Using VASP 6.6.1 with HSE06, runs for Y2Te2O (P-6m2) at different values of strain along [0001] under uniaxial stress are made until the minimum direct gap comes within 0.03 eV of 1.50 eV. No relaxation was part of these runs. The structures had already been relaxed with r2SCAN. Only -2, -1, 0, +1 and +2 % are available as settings for the runs.

At 0 %, the first calculation returns 1.64 eV.

That is too high, and one run does not show which way to move, so a second run goes at -2 %. It gives 1.94 eV.

A straight line through the last two runs reaches the target near +0.9 %. The nearest available setting is +1 %, which gives 1.49 eV.

That is within tolerance, so the search stops here.